### Which of the crystals that contain copper reaches a target maximum zone-centre phonon frequency without LO shift

We search among 14 crystals that contain copper for one with a maximum zone-centre phonon frequency without LO shift of 285.9 cm⁻¹ within 10.0 cm⁻¹, computing one candidate at a time with r2SCAN in the unnamed code.

Before the search starts, we list the mean nearest-neighbour distance of each candidate from earlier calculations.

| candidate | mean nearest-neighbour distance (Å) |
|---|---|
| NiCu6Pt (Fm-3m) | 2.563 |
| TiZnCuAgS4 (I-4) | 2.325 |
| LiTaCu2S4 (P-42m) | 2.339 |
| Al5CuSe8 (F-43m) | 2.439 |
| NaCuTe (P4/nmm) | 2.852 |
| CuInS2 (P-4m2) | 2.357 |
| CdCu2SnSe4 (I-42m) | 2.471 |
| Cu3AsS4 (P-43m) | 2.274 |
| TiAlCu2 (P4mm) | 2.536 |
| Ga5CuSe8 (F-43m) | 2.463 |
| Cu2AuPd6Sn3 (Pmmm) | 2.768 |
| NiCuRu2 (P3m1) | 2.522 |
| ZnCuO2 (P3m1) | 1.944 |
| Be2AlCuS4 (I-42m) | 2.168 |

Among crystals that contain copper, a larger mean nearest-neighbour distance has mostly gone together with a lower maximum zone-centre phonon frequency without LO shift in earlier results, and the search makes use of this.

1. The first candidate is Cu2AuPd6Sn3, and its maximum zone-centre phonon frequency without LO shift comes out as 195.4 cm⁻¹.
2. Too low. Next comes NiCu6Pt, with a smaller mean nearest-neighbour distance of 2.563 Å. We obtain 271.5 cm⁻¹.
3. A straight line through the last two results puts the target at a mean nearest-neighbour distance of about 2.524 Å. Among the remaining candidates NiCuRu2 comes nearest (2.522 Å), and it gives 279.6 cm⁻¹.

With its value inside the tolerance around the target of 285.9 cm⁻¹, this crystal completes the search after three runs.